Calculations with PET-OMat-S, run in UPET, can tell us at which biaxial strain in the (0001) plane the volume per atom of TiFeO3 (R-3) comes to 11.024 Å³, within a tolerance of 0.020 Å³. The calculations can only be carried out at a fixed set of settings, namely 0, +1, +2 and +3 %.

A first calculation at 0 % yields 10.923 Å³. The value so far is too low. Since stretching a crystal usually gives it more volume, the next setting to try is +1 %, on the side this points to. It gives 11.036 Å³. The value now falls within the accepted range around the target, so the search is complete after two runs.